This search covers 11 crystals of space group P2_1/c. The target formation energy is -2.535 eV/atom, within 0.100 eV/atom. Candidates are calculated one after the other with PBE in VASP.

The candidates, with their known mean atomic mass:

| candidate | mean atomic mass (u) |
|---|---|
| SnPSe3 | 77.3 |
| FeB3C | 20.1 |
| CsGaSe3 | 87.9 |
| HfSnO4 | 60.2 |
| ZrO2 | 41.1 |
| TaRuSe4 | 99.7 |
| CsV2AuPt | 125.4 |
| HfSiO4 | 45.1 |
| ZnFeSb4 | 101.4 |
| PdPtGe2 | 111.7 |
| Ca2VSbO6 | 34.9 |

Earlier results for crystals of space group P2_1/c show a trend. Those with a higher mean atomic mass mostly have a higher formation energy. This guides the choice of candidates.

1. Start with CsGaSe3. The run gives -0.802 eV/atom.
2. Above the target. Next candidate: HfSiO4, with a lower mean atomic mass of 45.1 u. Result: -2.954 eV/atom.
3. A linear estimate places the target near a mean atomic mass of 53.4 u. The next candidate is HfSnO4 (60.2 u), the closest of those remaining, with a result of -2.567 eV/atom.

This is the crystal we were looking for. No further candidate is needed.